## A target mean nearest-neighbour distance among crystals that contain niobium

I wanted to find which of 14 crystals that contain niobium has a mean nearest-neighbour distance of 2.192 Å, within 0.030 Å, calculating the mean nearest-neighbour distance for one candidate at a time with PBE in GPAW. The candidates and their known mean atomic mass are as follows.

| candidate | mean atomic mass (u) |
|---|---|
| NbAs2 (C2/m) | 81 |
| Nb2CO (P-6m2) | 53 |
| Ti3NbSi2Ge2 (Pmmm) | 55 |
| NbWMo2 (Heusler) | 117 |
| TaNbAsP (Pmm2) | 95 |
| Ti2Nb2Co5Ni (P4/mmm) | 63 |
| TaNbP4 (Cm) | 66 |
| Nb8AsP7 (C2) | 65 |
| Nb3Rh (Pm-3n) | 95 |
| CaNb2Pb3O9 (P-3m1) | 66 |
| TiTaNbN3 (Imm2) | 61 |
| NbV2MoO8 (Pmmm) | 35 |
| NbSi3C4 (P3m1) | 28 |
| TiNb3Se8 (C2/m) | 80 |

To choose among the candidates, I rely on earlier results for crystals that contain niobium, which show that those with a higher mean atomic mass mostly have a larger mean nearest-neighbour distance.

Starting candidate: NbWMo2, result 2.767 Å. To bring the value down, I picked TaNbP4, with a lower mean atomic mass (66 u), and got 2.468 Å. The result is above the target. Next came NbV2MoO8, with a lower mean atomic mass of 35 u, which gave 1.978 Å. Linear estimate: mean atomic mass of about 49 u. Nearest remaining candidate: Nb2CO, 53 u. Result: 2.247 Å. I stopped after four runs without finding the crystal. Given the search rule and my results, its mean atomic mass should lie between 35 u and 53 u, and every untried candidate falls outside that range. The best I reached was 2.247 Å for Nb2CO.